A target density among crystals that contain cobalt

The aim is a crystal with a density of 5.02 g/cm³, within 0.20 g/cm³, chosen from 11 crystals that contain cobalt. Candidates are calculated one by one with PBEsol in VASP 6.6.1.

Each candidate comes with a known mean atomic mass, given in this table.

| candidate | structure | mean atomic mass (u) |
|---|---|---|
| NbCoSn | half-Heusler | 90.18 |
| TaNb2AlCo8 | R3m | 72.10 |
| ZrHfCoNi3Si4 | P2 | 61.71 |
| VCo4Ru5 | P4/mmm | 79.20 |
| Mn3GaCo4 | I4_1/amd | 58.78 |
| TiAl4Co2 | Cm | 39.09 |
| Fe2CoCu | Cmcm | 58.54 |
| Al4CoRh2Ru | P4mm | 59.22 |
| Fe3Co2 | Fmmm | 57.08 |
| TiAl8CoNi4 | P2/m | 39.82 |
| ZrCoAs | half-Heusler | 75.03 |

Among crystals that contain cobalt, a higher mean atomic mass has mostly gone with a higher density in earlier results, so I let that steer the search.

My first choice is Fe3Co2, with a result of 8.73 g/cm³.

That is too high, so I turn to a crystal with a lower mean atomic mass: TiAl4Co2, at 39.09 u. It gives 4.90 g/cm³.

The result lies within the tolerance of the target, which makes this the crystal I wanted.